We search for the pressure that brings the lattice parameter c of CdPtH6 (R-3) to 11.772 Å ± 0.020 Å. All runs use PBEsol in CP2K. Runs are possible only at 0, 1.5, 3 and 6 GPa.

The first run, at 0 GPa, gives 11.991 Å. The last result is too high, and pressure usually shortens the lattice parameters. The next setting is 1.5 GPa. It yields 11.879 Å.

A linear estimate from the last two runs puts the target near 2.9 GPa. We run at 3 GPa, the closest setting, and get 11.780 Å. This is within the tolerance, so the search ends.

The full list of runs is given below, in run order.

| pressure (GPa) | c (Å) |
|---|---|
| 0 | 11.991 |
| 1.5 | 11.879 |
| 3 | 11.780 |